**Crystals of three elements screened by band gap**

Task: among 11 crystals of three elements, find one with a band gap of 2.775 eV, within 0.100 eV. The band gap is calculated one candidate at a time with LDA (VWN) in FLEUR MaX-R8.1. Structures come from an earlier relaxation with PBEsol. Candidates with their known mean atomic mass:

```
candidate  structure  mean atomic mass (u)
LuGaO3      P6_3/mmc                  58.5
BaSrBi6       P4/mmm                 184.9
LuIn2Ge       P4/mmm                 119.3
MgGeN2          P3m1                  31.2
NbWGe4        P4/mmm                  94.5
K2PdF6         Fm-3m                  33.2
TaInO4          P2/c                  60.0
Al4InN5         R-3m                  29.3
LiAlAg2      Heusler                  62.4
LuGaO3           R3c                  58.5
ZrGeO4          Cmmm                  38.0
```

For crystals of three elements, a higher mean atomic mass has mostly come with a smaller band gap in earlier results, and the choice uses this.

Starting with LuGaO3 (P6_3/mmc) gives 2.349 eV. Too low. A crystal with a lower mean atomic mass comes next: ZrGeO4, at 38.0 u. It gives 1.290 eV. Mean atomic mass pointed one way, but the result for ZrGeO4 went the other. The rule of thumb has limits. To bring the value up, the next candidate has a lower mean atomic mass: Al4InN5 (29.3 u). It returns 2.749 eV. Done in three runs: this crystal is the one that was looked for.